I searched for the biaxial strain in the (0001) plane at which the minimum direct gap of La2SO2 (P-3m1) is 3.323 eV, give or take 0.006 eV, using PBEsol in Quantum ESPRESSO. For the setting itself, the options are limited to 0, +1.5, +3 and +4.5 %.

First I tried 0 % and got 3.186 eV. After the first result came back too low at an end of the range, the search could only go one way. +1.5 % was next in line and returned 3.263 eV. From a linear estimate through the last two runs, the target should be at about +2.7 %. At +3 %, the nearest available setting, the result was 3.327 eV. With that, the target of 3.323 eV is met within the tolerance, and the search is done.